### Finding the biaxial strain in the (0001) plane that gives ZrHf2SeS5 (P3m1) a target volume per atom

Calculations with MACE-MPA-0+D3(BJ) in MACE are used to find at which biaxial strain in the (0001) plane the volume per atom of ZrHf2SeS5 (P3m1) comes to 21.923 Å³, within 0.050 Å³. Only the settings -1.5, -0.75, 0, +0.75 and +1.5 % can be used.

We start at 0 %. The result is 22.178 Å³. The value so far is too high. Since stretching a crystal usually gives it more volume, the next setting is -0.75 %. It gives 21.921 Å³. This is within the tolerance, so the search ends.